For TeH2O3 (P1), we search for the biaxial strain in the (001) plane that gives a volume per atom of 10.459 Å³, within 0.020 Å³, using r2SCAN+D3(BJ) as implemented in VASP 6.6.1. We compute this quantity only at -3.6, -2.4, -1.2 and 0 %.

The search begins at 0 %, which yields 10.739 Å³.
With the current value too high, we turn to −1.2 %, because stretching a crystal usually gives it more volume. This run yields 10.606 Å³.
A straight line through the last two runs reaches the target at about −2.5 %. The nearest available setting, −2.4 %, gives 10.451 Å³.
The run at −2.4 % gives 10.451 Å³ and meets the target of 10.459 Å³, after three runs in total.